**Finding the biaxial strain in the (001) plane for a set minimum direct gap in NaSrHfNbO6 (F-43m)**

The task is to find the biaxial strain in the (001) plane that brings the minimum direct gap of NaSrHfNbO6 (F-43m) to 4.991 eV, within 0.009 eV. Each run uses PBE0@PBE in GPAW. The geometries rest on a prior relaxation with r2SCAN, a different method from the one used for the values. Runs are possible at 0, +1, +2 and +3 % only.

The first run, at 0 %, gives 5.109 eV. The first result, from a setting at the end of the range, lies above the target. The remaining settings all lie on one side, and the search picks +1 % from them. This run returns 5.048 eV.

The last two runs, joined by a straight line, point to about +1.9 %. The search takes +2 %, the nearest available, and obtains 4.986 eV. This meets the target of 4.991 eV within the tolerance, so no further run follows.

The table that follows collects the runs described above in chronological order.

```
strain (%)  minimum direct gap (eV)
0                             5.109
1                             5.048
2                             4.986
```